This search goes through 9 single layers that contain fluorine to find one with an electron affinity of 2.137 eV, within 0.100 eV. Candidates are calculated one by one with rev-vdW-DF2, using Quantum ESPRESSO. Earlier calculations give the band gap of each candidate, as listed below.

```
candidate  band gap (eV)
ZrSnF6             4.884
BaSnF4             4.023
PbIF               2.261
SnH4N2F2           3.459
TlGeF3             4.362
PbBrF              2.977
BaSn2PbF8          4.300
TlF                3.605
SrBiS2F            0.846
```

Earlier results for single layers that contain fluorine show that those with a larger band gap mostly have a smaller electron affinity. This rule guides the choice of the next candidate.

1. Candidate 1 is SrBiS2F, with a calculated electron affinity of 4.557 eV.
2. Too high. Following the rule of thumb, we pick SnH4N2F2, with a larger band gap of 3.459 eV. The result is 2.772 eV.
3. Linear estimate from the last two results: band gap about 4.389 eV. The nearest remaining candidate, TlGeF3 at 4.362 eV, gives 2.097 eV.

The value is within the tolerance. This crystal is therefore the one sought, and the search ends after three runs.